Selection of a crystal with a target work function from sheets that contain tellurium

Calculations with PBE+D3(BJ) in the unnamed plane-wave code were performed for one candidate at a time, in order to identify among 11 sheets that contain tellurium one whose work function is 4.81 eV, within 0.02 eV.

Values of the mean nearest-neighbour distance, obtained in earlier calculations, are available for all candidates and are listed below.

```json
[
  {"candidate": "NbCoTe2", "form": "single layer", "mean nearest-neighbour distance (Å)": 2.537},
  {"candidate": "ZrTe2", "form": "2 layers", "mean nearest-neighbour distance (Å)": 2.891},
  {"candidate": "TiVTe4", "form": "single layer", "mean nearest-neighbour distance (Å)": 2.720},
  {"candidate": "MoTeSe", "form": "5 layers", "mean nearest-neighbour distance (Å)": 2.603},
  {"candidate": "HfTe2", "form": "2 layers", "mean nearest-neighbour distance (Å)": 2.876},
  {"candidate": "WMoTe4", "form": "single layer", "mean nearest-neighbour distance (Å)": 2.740},
  {"candidate": "In2Te3", "form": "parallel, Te over a deeper Te", "mean nearest-neighbour distance (Å)": 2.935},
  {"candidate": "TaGaTe4", "form": "2 layers", "mean nearest-neighbour distance (Å)": 2.775},
  {"candidate": "NbWTe4", "form": "single layer", "mean nearest-neighbour distance (Å)": 2.743},
  {"candidate": "GaTlTeS", "form": "single layer", "mean nearest-neighbour distance (Å)": 2.604},
  {"candidate": "Hf4Te6SeS", "form": "single layer", "mean nearest-neighbour distance (Å)": 2.738}
]
```

The selection was guided by earlier results for sheets that contain tellurium, in which a larger mean nearest-neighbour distance is mostly accompanied by a larger work function.

First, In2Te3 was calculated, yielding a work function of 5.18 eV. As the value exceeded the target, Hf4Te6SeS, whose mean nearest-neighbour distance is smaller at 2.738 Å, was calculated next and gave 4.73 eV. By a linear estimate from the two latest results, the target corresponds to a mean nearest-neighbour distance of about 2.773 Å. The closest remaining candidate, TaGaTe4 at 2.775 Å, yielded 4.81 eV. This crystal is thus the one that was looked for, and no further candidates were calculated.